**Determination of the strain along [110] under uniaxial stress that sets the volume per atom of Cs2TeCl6 (Fm-3m)**

To find the strain along [110] under uniaxial stress giving Cs2TeCl6 (Fm-3m) a volume per atom of 31.532 Å³ (tolerance 0.010 Å³), a series of PBEsol calculations was run in the unnamed code. Calculations are available only at the following settings: -1.5, -1, -0.5 and 0 %.

At −1 %, the calculated value is 31.444 Å³. So far the value is too low. It is known that stretching a crystal usually gives it more volume. The next setting is therefore 0 %, which gives 31.608 Å³. A linear estimate from the last two points puts the target near −0.46 %. The run at −0.5 %, the closest available setting, gives 31.528 Å³. This is within the tolerance, and the search ends.